Which of 13 crystals of space group Pm that contain selenium has a Young's modulus of 39 GPa, within 2 GPa? This was determined by calculating the Young's modulus of one candidate at a time in UPET 0.3.1 with PET-MAD-S 1.6. Values of mean nearest-neighbour distance known from earlier calculations are listed below for each candidate:

| candidate | mean nearest-neighbour distance (Å) |
|---|---|
| ZnHg3Te2Se2 | 2.6444 |
| Zn8Te3Se2S3 | 2.4330 |
| Cd10Te8SeS | 2.7589 |
| Cd4Te2SeS | 2.6516 |
| Cu2SeC2SN2 | 1.4914 |
| ZnCd3SeS3 | 2.4531 |
| ZnCd2HgTe2Se2 | 2.6164 |
| Zn3Be2Te3SeS | 2.3726 |
| Zn8Te3Se3S2 | 2.4397 |
| Pt2Te2SeS | 2.5508 |
| Pd2Te2SeS | 2.5571 |
| Cd4TeSe2S | 2.6250 |
| Zn8Te5Se2S | 2.4992 |

Earlier results for crystals of space group Pm that contain selenium indicate that those with a larger mean nearest-neighbour distance mostly have a lower Young's modulus, and the choice was guided by this.

1. Cu2SeC2SN2 was calculated first and gives 43 GPa.
2. As the result is above the target, Zn3Be2Te3SeS was chosen next for its larger mean nearest-neighbour distance (2.3726 Å). This gives 75 GPa.
3. With Zn3Be2Te3SeS, the value moved away from the target, which the rule of thumb did not predict. Mean nearest-neighbour distance therefore does not account for everything, and more candidates are tried. To bring the result down, Cd10Te8SeS was tried, having a larger mean nearest-neighbour distance of 2.7589 Å. It gives 35 GPa.
4. The linear estimate based on the last two points gives a mean nearest-neighbour distance of about 2.7203 Å. Among the candidates not yet calculated, Cd4Te2SeS is closest at 2.6516 Å. It gives 35 GPa.
5. As the result is below the target, Pd2Te2SeS was chosen next for its smaller mean nearest-neighbour distance (2.5571 Å). This gives 62 GPa.
6. A straight line through the last two results puts the target at a mean nearest-neighbour distance of about 2.6376 Å. Of the remaining candidates, ZnHg3Te2Se2 comes nearest (2.6444 Å), and it gives 40 GPa.

This crystal is thus the one that was sought, found after six runs.